Which biaxial strain in the (11-20) plane gives La2O3 (P-3m1) a maximum zone-centre phonon frequency without LO shift of 443 cm⁻¹, within 1 cm⁻¹? Runs with PBEsol in VASP settle this. Restrict the search to -2, -1, 0, +1 and +2 %, since these are the only settings at which runs can be carried out.

A first calculation at 0 % yields 439 cm⁻¹. This is too low, and one run does not show which way to go, so a second run is made at +1 %. It gives 435 cm⁻¹. A linear estimate from the last two runs puts the target near -1.0 %. We take the closest setting, -1 %, and obtain 443 cm⁻¹. This is within the tolerance of the target, so the search ends here.